Finding the biaxial strain in the (001) plane that gives Mg2AlAgSe4 (I-42m) a chosen volume per atom

For Mg2AlAgSe4 (I-42m), we look for the biaxial strain in the (001) plane that gives a volume per atom of 25.348 Å³, to within 0.010 Å³. Each run is a PBEsol calculation in the unnamed code. The choice is restricted to 0, +0.8, +1.6 and +2.4 %, since these are the only settings at which a run can be made.

We begin at +0.8 % and obtain 25.188 Å³. So far the value is too low. Physics gives a clear hint here: stretching a crystal usually gives it more volume. Following that hint, we move to +1.6 % and obtain 25.273 Å³. Drawing a straight line through the last two results, we expect the target at roughly +2.31 %. We run at +2.4 %, the closest available setting, and obtain 25.343 Å³. This meets the tolerance, and no further runs are needed.